Ba2TiSnO6 (P4/mmm): the biaxial strain in the (110) plane that gives an in-plane stress of -5.2 GPa within 0.5 GPa is sought. Each run uses rigid-ion Morse in LAMMPS 22 Jul 2025. Runs are possible only at -2, -1, +1 and +2 %.

At +1 % the result is 2.3 GPa.

As more stretching needs more tensile stress, a value that is too high calls for a step toward -1 %. That run gives -2.6 GPa.

Straight-line estimate: -2.1 %. Next run at -2 %, the nearest available, returns -5.5 GPa.

This is within tolerance of the target, so the search ends.